Among 8 crystals of space group R32, one with a minimum direct gap of 4.920 eV to within 0.040 eV is sought. Candidates are calculated one after another, using B3LYP in VASP. The calculations used structures previously relaxed with PBE.

For each candidate, the mean atomic mass is known in advance. The values are as follows.

\begin{tabular}{lr}
\hline
candidate & mean atomic mass (u) \\
\hline
BaZrAl2O6 & 38 \\
YInO3 & 50 \\
SrZrAl2O6 & 33 \\
ZrAl2PbO6 & 45 \\
CaZrAl2O6 & 28 \\
YAlO3 & 33 \\
YGaO3 & 41 \\
MgZrAl2O6 & 27 \\
\hline
\end{tabular}

For crystals of space group R32, earlier results indicate that the minimum direct gap is mostly smaller where the mean atomic mass is higher. This trend is used to select the next candidate.

For the first candidate, MgZrAl2O6, the minimum direct gap comes out as 5.673 eV. The result is too high. The next candidate therefore has a higher mean atomic mass: BaZrAl2O6, at 38 u, which gives 4.900 eV. This meets the target within the tolerance, and the crystal sought is thus identified.